For HfO2 (single layer), the biaxial strain in its plane is sought at which the maximum zone-centre phonon frequency without LO shift equals 532 cm⁻¹ within 2 cm⁻¹. All runs use PBE in VASP 6.6.1. Calculations are available only at the following settings: -1.2, 0, +1.2 and +2.4 %.

The search begins at 0 %, with a result of 545 cm⁻¹. Since one run cannot show the direction, a second is made at +2.4 % after this high value. It returns 520 cm⁻¹.

On a straight line through the previous two results the target falls at about +1.2 %. Running at +1.2 %, the nearest setting, gives 532 cm⁻¹. +1.2 % is the answer: it gives 532 cm⁻¹, close enough to 532 cm⁻¹, after three runs.